Target: a density of 8.493 g/cm³ for Ge2Pb5C3 (R3m), within 0.040 g/cm³. Setting: pressure. Method: PBE in VASP. Calculations are available only at 0, 1, 2 and 3 GPa.

We start at 0 GPa. This gives 8.414 g/cm³. The current result is too low. It is known that pressure raises the density. The search therefore moves to 1 GPa, which gives 8.606 g/cm³. No setting meets the tolerance. The target of 8.493 g/cm³ lies between the results for 0 GPa and 1 GPa, two neighbouring settings. The closer one is 0 GPa, with 8.414 g/cm³. A straight line between the two results reaches the target near 0.4 GPa.